### Strain along [11-20] under uniaxial stress as a control parameter for the volume per atom of Mg2GeO4 (P-3m1)

The volume per atom of Mg2GeO4 (P-3m1) was calculated with VASP 6.6.1 at the PBE level for several values of the strain along [11-20] under uniaxial stress, until a value of 11.361 Å³ was reached within 0.009 Å³. The available settings are restricted to -1.6, -0.8, 0, +0.8 and +1.6 %.

The search was started at −1.6 %, where 11.280 Å³ was found. The value obtained so far was too low. Since stretching a crystal usually gives it more volume, the search moved to −0.8 %, which gave 11.322 Å³. The target is reached at about −0.06 % according to a straight line through the last two results. At 0 %, the closest available setting, 11.365 Å³ was found. Agreement within the tolerance was thereby reached after three runs, and the search was ended.